Adjustment of biaxial strain in the (001) plane to reach the required mean nearest-neighbour distance of BaSrZr2O6 (Amm2)

For BaSrZr2O6 (Amm2), the biaxial strain in the (001) plane is varied until the mean nearest-neighbour distance equals 2.2184 Å within 0.0020 Å. Each run is a PBEsol calculation in VASP. The accessible settings are limited to 0, +1.2, +2.4 and +3.6 %.

The search starts at 0 %, which gives 2.2078 Å. The current value is too low. Since stretching a crystal usually moves its atoms apart, the next run uses +1.2 %. It gives 2.2193 Å.

This is within tolerance of the target, and the search ends. Interpolated between runs, the value would be exactly 2.2184 Å at roughly +1.11 %.